## Setting the density of SnGeSiC (Pmn2_1) by strain along [001] under uniaxial stress

We need the strain along [001] under uniaxial stress that brings the density of SnGeSiC (Pmn2_1) to 5.298 g/cm³, within 0.004 g/cm³. Runs are made with PBEsol in VASP. Results can be obtained only for -2, -1, 0, +1 and +2 %.

First run, at +1 %: 5.264 g/cm³. The value so far is too low. Since stretching a crystal usually lowers its density, the next setting is 0 %. It gives 5.284 g/cm³. The last two points, joined by a straight line, hit the target near -0.7 %. Next run: -1 %. Result: 5.306 g/cm³. The target 5.298 g/cm³ sits between the results for -1 % and 0 %. These settings are neighbours, and no setting lies between them. Neither result is within the tolerance. Best result: 5.306 g/cm³, from -1 %. Estimated crossing point on a straight line: about -0.6 %.